Out of 12 crystals that contain indium, we want the one with a band gap of 1.55 eV, within 0.10 eV. Calculations use PBEsol in SIESTA and treat one candidate at a time. The structures used here were not relaxed with the same method: they had been relaxed with PBE beforehand. As a guide we use the mean atomic mass, known for all candidates and listed below.

| candidate | mean atomic mass (u) |
|---|---|
| YSc3InN5 (R3m) | 41 |
| Al4GaInN6 (Cm) | 31 |
| In6Sb2As3P (P3m1) | 99 |
| Al3InP4 (Cm) | 40 |
| Ga5InN6 (P3m1) | 46 |
| AlIn2As3 (Cc) | 80 |
| Al5InWO12 (P1) | 33 |
| ScInNi2 (Heusler) | 69 |
| GaIn3O6 (R3) | 51 |
| LuAlGaInO6 (Cm) | 48 |
| AlInSbAs (Pm) | 85 |
| GaIn3Sb2As2 (P3m1) | 101 |

In earlier work on crystals that contain indium, crystals with a higher mean atomic mass mostly had a smaller band gap. We rely on this trend, within crystals that contain indium, to pick the next candidate.

The first calculation, for YSc3InN5, gives 0.44 eV. As the value falls short of the target, the next candidate is chosen with a lower mean atomic mass. This is Al4GaInN6 (31 u), which yields 2.40 eV. Drawing a straight line through the last two results, we expect the target at a mean atomic mass of roughly 35 u. We take Al5InWO12 (33 u) and obtain 2.79 eV. Against the expected trend, Al5InWO12 takes us further from the target. The mean atomic mass alone does not decide the outcome, and we go on. Since the value is too high, the next choice is Al3InP4, whose mean atomic mass of 40 u is higher. It yields 1.58 eV. We have found the crystal we were looking for, after four runs.